**Looking for the shear strain between [110] and [001] that gives LuInCu2 (Heusler) the wanted Fermi velocity**

We want the Fermi velocity of LuInCu2 (Heusler) at 7.21 ×10⁵ m/s, within 0.01 ×10⁵ m/s, and need the shear strain between [110] and [001] that gets us there. Method: PBEsol, program: GPAW. The available settings are limited to 0, +0.75, +1.5 and +2.25 %, and the answer must be sought among these.

We started at 0 % and got 7.24 ×10⁵ m/s. Since the first run already used an extreme setting and its value was too high, the search can only move one way. +1.5 % is next and gives 7.17 ×10⁵ m/s. Drawing a straight line through the last two points puts the target near +0.64 %. So next is +0.75 %: 7.21 ×10⁵ m/s. Close enough to 7.21 ×10⁵ m/s, so we're done.